### Biaxial strain in the (001) plane as a means to set the in-plane stress of AsF5 (I4/m)

Using SevenNet 0.13.0 with SevenNet-0+D3(BJ), we search for the biaxial strain in the (001) plane that brings the in-plane stress of AsF5 (I4/m) to 0.128 GPa within 0.030 GPa. The accessible settings are restricted to -1.6, -0.8, +0.8 and +1.6 %.

At -1.6 %, the result is -0.369 GPa. The result so far is too low. Given that more stretching needs more tensile stress, +0.8 % is run next and yields 0.145 GPa. This meets the target of 0.128 GPa within tolerance, ending the search after two runs.